Screening films with (010) faces by density of states near the Fermi level

Target: a density of states near the Fermi level of 0.74 states/eV per atom, within 0.01 states/eV per atom. Candidates: 11 films with (010) faces. Each is calculated in turn with PBE, using CP2K 2026.2.

Earlier calculations give the mean nearest-neighbour distance of each candidate:

| candidate | crystal structure | film | mean nearest-neighbour distance (Å) |
|---|---|---|---|
| HfNi(010) | – | 15 Å, Hf at the surface | 2.6158 |
| Pt2SiGe(010) | P2_1/m | 7.3 Å | 2.4255 |
| Pd2Ir(010) | Cmmm | 5.8 Å | 2.7191 |
| NiPdSi2(010) | P2_1/m | 5.1 Å | 2.2913 |
| CoNiSi2(010) | Pmc2_1 | 17.5 Å | 2.2637 |
| NbWSi4(010) | P2_1/m | 4.6 Å | 2.5505 |
| ZrTiSi2(010) | P2_1/m | 3.7 Å | 2.5367 |
| HfTiSi2(010) | Pmn2_1 | 13.3 Å | 2.5107 |
| HfSi(010) | Pnma | 7.5 Å | 2.5438 |
| TiTaSi4(010) | P2/c | 8.6 Å | 2.5565 |
| Ti2NbN3(010) | Immm | 6.5 Å | 2.0763 |

In earlier results for films with (010) faces, mean nearest-neighbour distances and densities of states near the Fermi level mostly rise together. A larger mean nearest-neighbour distance thus suggests a higher density of states near the Fermi level. NbWSi4(010) is calculated first and gives 0.77 states/eV per atom. Since the value is too high, the next candidate has a smaller mean nearest-neighbour distance: ZrTiSi2(010), with 2.5367 Å. Result: 0.74 states/eV per atom. This matches the target of 0.74 states/eV per atom, so this crystal is the one sought. The search ends after two runs.